Among 11 crystals that contain tantalum, which has a density of 3.3 g/cm³? We accept a deviation of 0.1 g/cm³. The density comes from PBE+D3(BJ) calculations in GPAW, one candidate at a time.

The mean atomic mass of every candidate is known in advance. It is listed below.

```
candidate   structure  mean atomic mass (u)
Ta2PdSe4S2       C2/m                    94
TaAsI            P3m1                   128
TaMoS4             Cm                    68
TaNb3Te8         P3m1                   123
TiTaSe2S2       P-6m2                    75
TaWTeS3          P3m1                    98
YTaCl8             P2                    55
TaPtS4           P2/m                    84
TaSn2Te6        P-3m1                   132
TaAs2          I4/mmm                   110
TaInSe2S2          Pm                    86
```

Among crystals that contain tantalum, those with a higher mean atomic mass mostly have a higher density, according to earlier results. The search follows this. TaWTeS3 is tried first. Its density is 8.3 g/cm³. The value is too high. Next comes TaMoS4, whose mean atomic mass is lower, at 68 u. It gives 6.3 g/cm³. We need to come down, so we choose YTaCl8, whose mean atomic mass is lower, at 55 u. This gives 3.3 g/cm³. So this crystal is the one. The search took three runs.